Among 10 crystals of space group Immm, the one sought has a formation energy of -1.816 eV/atom, allowing 0.060 eV/atom. Its formation energy is obtained candidate by candidate with PBE in SIESTA. The table lists the candidates with their known mean atomic masses.

```
candidate  mean atomic mass (u)
Cs2TiAsP                     84
Ti2MoN3                      39
VPt2                        147
V2MoN3                       40
Sc2AlN3                      26
HfNb3O8                      49
Pt2Ru                       164
Cs2HfAsP                    110
Ti2TaC3                      52
ZrHf2C3                      81
```

Among crystals of space group Immm, a higher mean atomic mass has mostly gone with a higher formation energy in earlier results, and the search uses this to choose.

The first candidate is VPt2, with a formation energy of -0.559 eV/atom.

Since the result exceeds the target, ZrHf2C3 follows, its mean atomic mass being lower at 81 u. The result is -1.013 eV/atom.

Too high a value calls for a lower mean atomic mass. The candidate Ti2MoN3, with 39 u, is calculated next and gives -1.472 eV/atom.

With the result too high, Sc2AlN3 is chosen for its lower mean atomic mass of 26 u. It returns -1.811 eV/atom.

This is the crystal the search was looking for, found after four runs.